## Which of the crystals that contain yttrium has the wanted mean nearest-neighbour distance

The task is to find a crystal with a mean nearest-neighbour distance of 3.012 Å, within 0.020 Å, among 8 crystals that contain yttrium. Calculations run one by one with PBE+U in VASP.

Known mean atomic mass of each candidate:

| candidate | mean atomic mass (u) |
|---|---|
| YNiSb (half-Heusler) | 90 |
| LuYCu2 (Heusler) | 98 |
| YAl2 (cubic Laves) | 48 |
| YBi2ClO4 (P4/mmm) | 76 |
| Y2NiPtSb2 (P-4m2) | 113 |
| YInCu2 (Heusler) | 83 |
| ErYCu2 (Heusler) | 96 |
| NaYO2 (R-3m) | 36 |

The search relies on earlier results for crystals that contain yttrium. In these, the mean nearest-neighbour distance is mostly larger where the mean atomic mass is higher.

1. Candidate 1 is YInCu2. The calculated mean nearest-neighbour distance is 2.883 Å.
2. The result is below the target. ErYCu2 has a higher mean atomic mass (96 u) and is tried next. It gives 3.001 Å.

This is the crystal that was looked for. The search ends here.